Which of 11 crystals that contain zinc has a band gap of 0.772 eV, within 0.090 eV? This is answered by calculating the band gap of one candidate at a time, with LDA in CP2K 2026.2. All crystal structures in this set come from an earlier relaxation with r2SCAN.

For every candidate, the mean atomic mass is already known. It is given in the following table.

\begin{tabular}{lrr}
\hline
candidate & structure & mean atomic mass (u) \\
\hline
Zn3Hg3TeS5 & P3m1 & 90.48 \\
ZnGeO3 & R-3 & 37.20 \\
ScZn4AlO7 & P6\_3/mmc & 34.27 \\
ZnCu2GeTe4 & I-4 & 96.94 \\
Zn2AlInO5 & P6\_3/mmc & 39.17 \\
MgZnSn2O6 & R3 & 42.31 \\
Zn2Al7 & P-31m & 35.51 \\
Mg2ZnO3 & P-3m1 & 27.00 \\
MgZn5O6 & P3m1 & 37.27 \\
MgZn2CdO4 & Amm2 & 41.43 \\
ZnGeN2 & R3m & 41.51 \\
\hline
\end{tabular}

Among crystals that contain zinc, earlier results suggest that the band gap mostly falls as the mean atomic mass rises. The search uses this to choose the next candidate.

The search begins with Mg2ZnO3, which gives 2.973 eV. That is above the target. The next candidate therefore has a higher mean atomic mass: Zn3Hg3TeS5, at 90.48 u, which gives 0.000 eV. The last result is too low, so a crystal with a lower mean atomic mass is next: MgZnSn2O6, whose mean atomic mass is 42.31 u. It gives 1.621 eV. The closest result in this search was 0.000 eV, for Zn3Hg3TeS5. According to the results and the rule used to choose candidates, the wanted crystal would need a mean atomic mass between 42.31 u and 90.48 u. Among the candidates not yet tried, none lies in that range, so the search closes without a match.